The task is to find a crystal among 12 crystals of space group P4/mmm whose maximum zone-centre phonon frequency without LO shift is 552.9 cm⁻¹. A deviation of 10.0 cm⁻¹ is allowed. We calculate one candidate after another with PBE in CP2K 2026.2.

The table below lists the volume per atom of each candidate from earlier calculations.

```
candidate	volume per atom (Å³)
LaTiSeO2	16.635
NbAlCo2	12.919
TiAlC2	9.990
HfNbCN	11.422
ZrPdSi2	15.941
TiGa	15.831
TiAl	16.243
TiIn	19.392
HfTaC2	11.627
VAl	14.217
TiMoN2	9.887
Co2SiGe	11.751
```

The choice is guided by earlier results for crystals of space group P4/mmm. In those, the volume per atom and the maximum zone-centre phonon frequency without LO shift mostly move in opposite directions. A larger volume per atom therefore points to a lower maximum zone-centre phonon frequency without LO shift.

TiAlC2 is calculated first. Its maximum zone-centre phonon frequency without LO shift is 591.6 cm⁻¹. We are above the target. Next is HfNbCN, with a larger volume per atom of 11.422 Å³. Its result is 557.6 cm⁻¹. The tolerance is met. We have found the crystal we were looking for.